**Selecting one of the crystals of space group R32 by its formation energy**

Which of the 16 crystals of space group R32 has a formation energy within 0.1000 eV/atom of −3.1471 eV/atom? I calculated the candidates in turn with PBEsol, using VASP 6.6.1.

The table below gives the volume per atom of the candidates, taken from earlier calculations.

```
candidate	volume per atom (Å³)
SnSb5	26.51
Lu2Mg	26.22
ScAl3O6	9.34
PtRh2	14.07
Ag3SBr	21.85
Co5Mo3	12.02
CaZrFe2O6	10.22
Nb3Ga2W3	15.91
LiAgSb2O6	11.36
YTiAl2O6	9.67
BaSr2Pt3Sb3	27.13
YAlSe3	24.18
Ba3SrSi8	24.17
La3AlO6	15.03
Nb3W5	16.60
LaSc2AlO6	12.18
```

Among crystals of space group R32, a larger volume per atom has generally gone together with a higher formation energy in earlier results. The selection here is guided accordingly. For the first candidate, PtRh2, the formation energy comes out as 0.0546 eV/atom. Since the result is above the target, I chose a crystal with a smaller volume per atom, namely YTiAl2O6 (9.67 Å³), which gave −3.0944 eV/atom. This crystal is accordingly the one that was being looked for, and no further candidates need to be examined.